### Finding the biaxial strain in the (110) plane at which Sr3HfTi2O9 (P4/mmm) reaches a target strain normal to the plane

At which biaxial strain in the (110) plane the strain normal to the plane of Sr3HfTi2O9 (P4/mmm) comes to −0.7 %, within 0.1 %, is settled here by calculations with MACE-MPA-0+D3(BJ) in MACE. Only the settings -1.6, -0.8, +0.8 and +1.6 % were available for the runs.

Starting at −1.6 %, the calculation gives 1.1 %.

It is known that a crystal that is stretched in a plane usually gets thinner across it. With the present value too high, the next run therefore uses −0.8 %, which yields 0.5 %.

Linear estimation from the last two runs gives about +0.80 %. Of the available settings, +0.8 % lies nearest, and it yields −0.5 %.

Still short of the target after a step in the right direction, the search goes on to +1.6 %. The result is −1.0 %.

No setting reaches the target. The neighbouring settings +0.8 % and +1.6 % give results on either side of −0.7 %, but neither lies within the tolerance. The closer of the two is +0.8 %, with −0.5 %. A straight line between the two results reaches the target at about +1.12 %.